Finding a crystal with a given Debye temperature among crystals that contain aluminium

There are 12 crystals that contain aluminium to choose from. The aim is a Debye temperature of 362.6 K, within 10.0 K. Candidates are calculated one after the other with SevenNet-0 in SevenNet. We know the mean atomic mass of each candidate in advance. The table shows these values.

\begin{tabular}{lrr}
\hline
candidate & structure & mean atomic mass (u) \\
\hline
Al4BSb2As3 & Imm2 & 58.70 \\
TiAl8CoCu2 & P422 & 37.48 \\
LuAlGaInO6 & Cm & 48.25 \\
Sc2AlGa3In2O12 & R3 & 37.38 \\
ZnAl4CdO8 & F-43m & 29.55 \\
GdY3Al4O12 & Pm & 36.19 \\
TiAlCoIr & P4mm & 81.50 \\
Hf3NbAl12 & Im-3m & 59.51 \\
Al4Ni2PtRu & R-3m & 65.18 \\
Y2Sc4AlIn3N10 & C2 & 43.46 \\
AlGa2P3 & I-4m2 & 43.23 \\
V6AlSn & Pm-3 & 56.42 \\
\hline
\end{tabular}

We use a rule from earlier results for crystals that contain aluminium. In these crystals, the Debye temperature mostly falls as the mean atomic mass rises. So a higher mean atomic mass points to a lower Debye temperature.

First, Sc2AlGa3In2O12 is calculated. Its Debye temperature is 515.5 K.

The result is too high. The search moves to a higher mean atomic mass. The next candidate is V6AlSn, at 56.42 u. It yields 365.7 K.

The result lies within the tolerance. So this is the crystal sought.